# Formation energy as a selection criterion for crystals that contain sulfur

This entry seeks a crystal with a formation energy of -0.37 eV/atom, within 0.07 eV/atom, among 12 crystals that contain sulfur. Each candidate is calculated in turn with PBEsol, using VASP 6.6.1. Each candidate's mean atomic mass, known beforehand, is given in the table below.

| candidate | structure | mean atomic mass (u) |
|---|---|---|
| MgZnPbS3 | P3m1 | 65.51 |
| BaW2S6 | C2/m | 77.49 |
| Zn3HgTe3S | P3m1 | 101.45 |
| Li3V3SeS5 | Cm | 34.41 |
| Sr2ZrTiS6 | P4/mmm | 50.67 |
| Au6AsPS6 | R3 | 105.72 |
| NbSn3Se2S6 | Cm | 66.61 |
| AlGaAu2S4 | I-4 | 77.36 |
| CaSO4 | Cmcm | 22.69 |
| Cu4BiAs2PS4 | Pm | 64.35 |
| BaSr2Sc2S6 | I4mm | 54.08 |
| Sr2TiSnS6 | P-3m1 | 53.42 |

In earlier results for crystals that contain sulfur, those with a higher mean atomic mass have mostly shown a higher formation energy. The search makes use of this.

The first calculation, for NbSn3Se2S6, yields -0.51 eV/atom. The result falls short of the target. The next candidate is therefore AlGaAu2S4, whose mean atomic mass is higher at 77.36 u, and it yields -0.49 eV/atom. With the result below the target, BaW2S6 follows, having a mean atomic mass of 77.49 u, which is higher. Its result is -0.87 eV/atom. The value for BaW2S6 departs from the target rather than approaching it, so the mean atomic mass is only a partial guide. With the result below the target, Zn3HgTe3S follows, having a mean atomic mass of 101.45 u, which is higher. Its result is -0.35 eV/atom. That result is within the tolerance, and this crystal is therefore the one sought.